Search among 10 crystals that contain strontium for a formation energy of −2.82 eV/atom, within 0.10 eV/atom. Method: PBEsol in GPAW, one candidate per run.

Previously calculated volumes per atom of the candidates are as follows.

\begin{tabular}{lrr}
\hline
candidate & structure & volume per atom (Å³) \\
\hline
Ba2SrCaTi4O12 & I4/mmm & 12.125 \\
BaSr2Zr3O9 & P-3m1 & 14.224 \\
SrLiAl3P4 & P-43m & 22.332 \\
Ba2SrSi6 & P-3m1 & 24.022 \\
SrVO3 & cubic perovskite & 11.184 \\
SrCo2 & cubic Laves & 16.486 \\
SrCuSnO4 & I4mm & 12.503 \\
SrAl2Ge2 & P-3m1 & 22.846 \\
Sr2ZrSnO6 & P4/mmm & 13.669 \\
SrCu5 & P6/mmm & 15.494 \\
\hline
\end{tabular}

Guide for the choice: in earlier results on crystals that contain strontium, those with a larger volume per atom mostly had a higher formation energy.

1. SrCuSnO4 is calculated first: −1.54 eV/atom.
2. Above target. SrVO3, whose volume per atom is smaller at 11.184 Å³, gives −2.83 eV/atom.

With a target of −2.82 eV/atom, this crystal meets the criterion, and no further crystals are needed.